Ta2Co3Mo3 (Amm2): adjusting pressure to reach a chosen volume per atom

Goal: find the pressure at which the volume per atom of Ta2Co3Mo3 (Amm2) reaches 13.68 Å³, within 0.03 Å³. We run PET-OMAD-S calculations in UPET. The only settings we can calculate are 0, 3, 6 and 9 GPa.

We begin with 0 GPa, which yields 14.04 Å³. We know that pressure lowers the volume per atom. With the value too high, the next setting is 3 GPa, and it returns 13.86 Å³. The linear estimate from the last two runs points to 6.0 GPa. We run at 6 GPa, the closest setting we have, and get 13.69 Å³. This is within the tolerance, so the search stops here.

Below, every run from this note appears in the order of execution.

\begin{tabular}{lr}
\hline
pressure (GPa) & volume per atom (Å³) \\
\hline
0 & 14.04 \\
3 & 13.86 \\
6 & 13.69 \\
\hline
\end{tabular}